Goal: find, among 14 crystals of three elements, a crystal whose effective electron mass is 3.7 mₑ give or take 0.1 mₑ. Method: PBE, code: CP2K, one crystal per run.

The table below lists the minimum direct gap of each candidate, taken from earlier calculations.

\begin{tabular}{lr}
\hline
candidate & minimum direct gap (eV) \\
\hline
Al3In2As5 (R3m) & 0.538 \\
Zn4SnS6 (Cc) & 1.290 \\
SrHfS3 (cubic perovskite) & 1.275 \\
AlTlH4 (C2/c) & 1.351 \\
Al3BiO6 (R3) & 2.630 \\
Al5AsP4 (R3m) & 2.297 \\
NbCuO3 (R-3c) & 0.388 \\
KInS2 (R-3m) & 1.966 \\
CaTiO3 (Amm2) & 2.945 \\
LuScO3 (C2/m) & 3.758 \\
TiSiO4 (F-43m) & 4.128 \\
HgSO4 (Pmn2\_1) & 1.473 \\
ZrSiC2 (R3m) & 1.001 \\
YAl4N5 (I4/m) & 2.769 \\
\hline
\end{tabular}

A useful guide for crystals of three elements: in earlier results, a larger minimum direct gap mostly came with a larger effective electron mass. We choose candidates with this in mind.

For AlTlH4, the first candidate, the effective electron mass is 0.5 mₑ. To bring the value up we choose a larger minimum direct gap: TiSiO4 has 4.128 eV and gives 3.7 mₑ. That is within the tolerance, so this is the crystal we were looking for.